This section finds the strain along [001] under uniaxial stress that gives Al2AsP (P-4m2) a minimum direct gap of 1.381 eV. The tolerance is 0.020 eV. LDA calculations in Quantum ESPRESSO are used. Calculations can be done at -3, -1.5, 0, +1.5 and +3 % only.

First run: -1.5 %, giving 1.208 eV. This is too low. One run does not show which way to go, so a second run is made at +1.5 %. It gives 1.349 eV.

The direction was right, the step too short. We continue to +3 % and get 1.390 eV. This is within the tolerance, so the search ends. The exact target of 1.381 eV lies at about +2.67 %, by interpolation between runs.